Target: a volume per atom of 32.72 Å³, within 1.00 Å³. The candidates are 14 crystals that contain calcium. Their volume per atom is calculated one by one with HISS in the unnamed plane-wave code. Each candidate's mean atomic mass is given in the following table.

```
candidate	mean atomic mass (u)
BaCa7Pb16 (Pm)	155.54
CaPb2 (Pnma)	151.49
Ca6SiGeO2 (P4/mmm)	37.32
CaCuSb (P6_3/mmc)	75.13
CaCu2O3 (Pmmn)	35.86
CaSiO3 (cubic perovskite)	23.23
SrCaGe2O6 (P4/mmm)	36.90
BaCaPb4 (Pnma)	167.70
Ba7CaPb16 (Pm)	179.86
CaGeO3 (cubic perovskite)	32.14
CaCuP (P6_3/mmc)	44.87
Ca2SiGeO6 (Fm-3m)	27.69
CaCuAs (P6_3/mmc)	59.52
SrCaGe2O6 (Pmma)	36.90
```

Earlier results for crystals that contain calcium show a trend. Those with a higher mean atomic mass mostly have a larger volume per atom. This guides the choice. The rule applies only to crystals that contain calcium.

A first calculation for CaCuP gives 18.50 Å³.

Too low. The next pick is CaPb2, whose mean atomic mass is higher, at 151.49 u. The result is 31.64 Å³.

A straight line through the last two results puts the target at a mean atomic mass of about 160.25 u. Of the remaining candidates, BaCa7Pb16 comes nearest, at 155.54 u. It gives 32.07 Å³.

This is the crystal sought. The search is complete.